Search among crystals of space group Ama2 for a given band gap on the k-point mesh

Which of 12 crystals of space group Ama2 has a band gap on the k-point mesh within 0.08 eV of 0.77 eV? Candidates are calculated one by one with PBE+U in VASP. A gap below 0.1 eV counts as zero.

Each candidate's mean atomic mass is known beforehand and is given in the table below.

```
candidate    mean atomic mass (u)
Co2PbSb3O8                  58.45
MnAg4O3                     66.80
Mn2Ag2Ge2O7                 44.84
Cr2PbO4                     53.60
Cr2SnO4                     40.96
Mn2BiSb3O8                  58.01
RbV4O9                      30.94
K2Co2Ge2O7                  34.87
Fe2PbSb3O8                  58.01
Co2Ag2Ge2O7                 45.45
Ba3TiFe2O8                  49.97
Ni2PbSb3O8                  58.42
```

The candidates are crystals of space group Ama2. For such crystals of space group Ama2, earlier results link a higher mean atomic mass with a smaller band gap on the k-point mesh in most cases. The choice relies on this link. The first calculation, for Mn2BiSb3O8, yields a band gap on the k-point mesh of 1.60 eV. To bring the value down, MnAg4O3 is calculated next, with a higher mean atomic mass of 66.80 u. It yields 0.00 eV. Joining the two most recent results by a straight line indicates a mean atomic mass of about 62.57 u. Among those left, Co2PbSb3O8 (58.45 u) lies nearest and gives 0.72 eV. The result matches the target of 0.77 eV within the tolerance, so this crystal is the one sought.